The task for MnFeNi3Pt3 (P-4m2) is to find the biaxial strain in the (001) plane that brings its maximum atomic spin moment to 3.61 μB, within 0.01 μB, using PBE calculations in VASP. We can run at -3, -1.5, 0, +1.5 and +3 %, with nothing in between.

First run at 0 %: 3.65 μB. That is too high, and one run does not show which way to move, so a second run goes at -1.5 %. It gives 3.61 μB. That is within tolerance, so the search stops here.